A crystal with a shear modulus of 93 GPa, to within 3 GPa, is to be found among 10 crystals of 5 elements. Each candidate is calculated in turn with PBE in the unnamed plane-wave code. Listed below, for each candidate, is the formation energy as obtained in earlier calculations.

| candidate | structure | formation energy (eV/atom) |
|---|---|---|
| BaSrHfTiO6 | Pmmm | -3.1976 |
| Al3In3Sb2AsP3 | Pmm2 | -0.2761 |
| MgZnCd2S2O2 | Amm2 | -1.1695 |
| Ba4ZrTiSn2O12 | I4/mmm | -2.6822 |
| AlIn5SbAs3P2 | P1 | -0.2427 |
| K2NaAlAsP | Ima2 | -0.5746 |
| BaSr2MgGe2O8 | P-3m1 | -2.4460 |
| Na12CuAgAu2O8 | Amm2 | -1.0808 |
| LiLaZrTiO6 | P2/m | -3.0330 |
| CsRbPtBr3Cl3 | R3m | -1.2163 |

A trend known from earlier results for crystals of 5 elements was used: a higher formation energy mostly goes with a lower shear modulus.

AlIn5SbAs3P2 is calculated first. A shear modulus of 27 GPa is obtained.

A crystal with a lower formation energy is required, as the last value is too low. BaSr2MgGe2O8, whose formation energy is -2.4460 eV/atom, yields 51 GPa.

The last value lies below the target. Moving to a lower formation energy, BaSrHfTiO6 (-3.1976 eV/atom) is calculated, and 98 GPa is obtained.

A straight line through the last two results puts the target at a formation energy of about -3.1176 eV/atom. Of the remaining candidates, LiLaZrTiO6 comes closest (-3.0330 eV/atom), and it gives 93 GPa.

The target of 93 GPa is matched within the tolerance by this crystal, and the search was closed after four runs.